### Adjusting biaxial strain in the (110) plane to reach a target density in Ba2TiSnO6 (Fm-3m)

We want the biaxial strain in the (110) plane at which Ba2TiSnO6 (Fm-3m) has a density of 6.524 g/cm³, to within 0.010 g/cm³. The runs below use rigid-ion Morse in LAMMPS 22 Jul 2025. Only the settings 0, +0.75, +1.5 and +2.25 % can be used here, so any value in between has to be judged from these runs.

At +2.25 %, the result is 6.453 g/cm³. The current value is too low, and stretching a crystal usually lowers its density. This points to +0.75 % as the next setting. The run gives 6.589 g/cm³. The last two runs suggest, by a straight line, a setting of about +1.47 %. At +1.5 %, the closest available, the result is 6.521 g/cm³. That result is close enough to the target, and the search ends.